The task was to find the share of Si replaced by C that brought the shear modulus of Si (P6_3/mmc) to 61 GPa, within 10 GPa. Calculations were done with r2SCAN in VASP. The available runs covered 0, 25, 50, 75 and 100 % and no other settings.

We started at 75 %, which gave 278 GPa. The value was above the target, and the direction was not yet known, so we tried 25 % next. This gave 96 GPa. The direction was right but the step too small, so we tried 0 %. This gave 68 GPa. The value was within the tolerance, which ended the search.